Screening crystals that contain gallium for a target Young's modulus

This study searches among 13 crystals that contain gallium for one with a Young's modulus of 57.6 GPa, to within 5.0 GPa, calculating candidates one by one with MACE-MPA-0 in MACE 0.3.16.

The mean nearest-neighbour distance of each candidate is already known from earlier calculations and is listed in the table below.

```json
[
  {"candidate": "ScGa2In3Cu6O12 (P-31m)", "mean nearest-neighbour distance (Å)": 1.9275},
  {"candidate": "Y5GaN6 (P-6m2)", "mean nearest-neighbour distance (Å)": 2.2684},
  {"candidate": "Al2GaIn3Sb4As2 (C2)", "mean nearest-neighbour distance (Å)": 2.7839},
  {"candidate": "Sr2GaSbO6 (P4/mmm)", "mean nearest-neighbour distance (Å)": 2.1184},
  {"candidate": "Al6GaAs6P (R3m)", "mean nearest-neighbour distance (Å)": 2.4542},
  {"candidate": "Al6GaBiAs6 (R3m)", "mean nearest-neighbour distance (Å)": 2.4908},
  {"candidate": "AlGa4As4P (I-4m2)", "mean nearest-neighbour distance (Å)": 2.4545},
  {"candidate": "Ga4SiGeSe2 (I-4)", "mean nearest-neighbour distance (Å)": 2.4443},
  {"candidate": "TiGaNiCu (P4mm)", "mean nearest-neighbour distance (Å)": 2.5580},
  {"candidate": "LuGa2InO6 (Cm)", "mean nearest-neighbour distance (Å)": 1.9594},
  {"candidate": "LaGa2BiO6 (P-3m1)", "mean nearest-neighbour distance (Å)": 2.0339},
  {"candidate": "Al3GaPN3 (P3m1)", "mean nearest-neighbour distance (Å)": 1.9818},
  {"candidate": "Ga2GeS (I-42d)", "mean nearest-neighbour distance (Å)": 2.4391}
]
```

In earlier results for crystals that contain gallium, candidates with a larger mean nearest-neighbour distance have mostly had a lower Young's modulus. This is used here to narrow the choice. The search starts with LaGa2BiO6. Its calculated Young's modulus is 122.9 GPa. The value is above the target. The next candidate therefore has a larger mean nearest-neighbour distance: Ga4SiGeSe2, at 2.4443 Å, gives 53.0 GPa. This is the crystal the search was looking for, so no further candidates need to be checked.